## Search among crystals that contain aluminium for a target bulk modulus

I looked among 11 crystals that contain aluminium for a bulk modulus of 122.1 GPa, within 7.0 GPa. The bulk modulus was calculated for one candidate after another, with PBEsol in VASP 6.6.1. The table below lists the formation energy of each candidate, taken from earlier calculations.

```
candidate             formation energy (eV/atom)
Hf2AlRu3 (P-3m1)                           −0.77
Al2In2SbP3 (Pm)                            −0.22
AlInB2N4 (R3m)                             −0.49
LiAlPtSn (F-43m)                           −0.56
Sr2NbAlO6 (Fm-3m)                          −3.15
Al2GaInSb4 (I-42m)                         −0.10
Al2Ni (antifluorite)                       −0.44
TiAlFeCo (F-43m)                           −0.62
GaAlSb2 (P2/m)                              0.00
AlB2PN2 (I-4m2)                            −0.68
ScHfAl (P4/nmm)                            −0.19
```

For crystals that contain aluminium, earlier results indicate that a higher formation energy mostly goes with a smaller value of bulk modulus, and I chose the candidates with this in mind.

A first run for Hf2AlRu3 gives 217.8 GPa.

Since the result is too high, the next candidate has a higher formation energy. I chose GaAlSb2 (0.00 eV/atom), which gives 49.8 GPa.

A straight line through the last two results puts the target at a formation energy of about −0.33 eV/atom. Of the remaining candidates, Al2Ni comes closest (−0.44 eV/atom), and it gives 120.2 GPa.

So this is the crystal that the search was meant to find, reached after three runs.